Goal: a Young's modulus of 78 GPa, within 9 GPa, among 13 crystals of three elements. The Young's modulus comes from MACE-MPA-0 calculations in MACE, one candidate at a time.

Earlier calculations already give the volume per atom for every candidate. These values are collected in the following table.

```
candidate,structure,volume per atom (Å³)
NiIrSi,Amm2,12.87
MnP2O6,P-31m,9.61
HfNiGe,half-Heusler,16.74
Cd3PbTe4,Pm-3m,30.63
Fe5Co4Pt,P4/mmm,12.16
Ca3GaO,Pm-3m,22.24
ScTaO4,Pbcn,11.81
Sc2GaCo,P4/mmm,17.00
IrSnO4,I4_1md,11.94
NiIrGe2,Pmn2_1,14.92
InCu7O4,C2/m,14.44
TaNb3N4,Cm,10.98
RbPt2S3,R-3m,25.31
```

The choice is guided by earlier results for crystals of three elements. In these, crystals with a larger volume per atom mostly have a lower Young's modulus.

I start with Sc2GaCo, which gives 120 GPa. The result is above the target. I turn to a crystal with a larger volume per atom, Ca3GaO (22.24 Å³), which gives 78 GPa. So this is the crystal that fits the target of 78 GPa. The search ends after two runs.